Out of 8 crystals of space group Amm2, we want one whose density of states near the Fermi level comes to 0.503 states/eV per atom, with a tolerance of 0.010 states/eV per atom. The density of states near the Fermi level is computed with LDA in the unnamed code, one candidate after another.

For every candidate, the mean atomic mass is known beforehand and listed here.

```
candidate  mean atomic mass (u)
YV2CoH6                      26
Cu3Au3Bi2                   150
AlCuTe2                      86
YFe2CoH6                     27
TiAl4W                       57
AlAgTe2                      98
NaAlTe2                      76
TiNbAl4                      41
```

The choice is guided by what earlier results show for crystals of space group Amm2: where the mean atomic mass is higher, the density of states near the Fermi level is mostly lower.

We start with AlAgTe2, which gives 0.230 states/eV per atom. Since the result is too low, the next candidate should have a lower mean atomic mass. We take YV2CoH6 (26 u) and get 0.500 states/eV per atom. That matches the target within the tolerance, and the search ends with this crystal.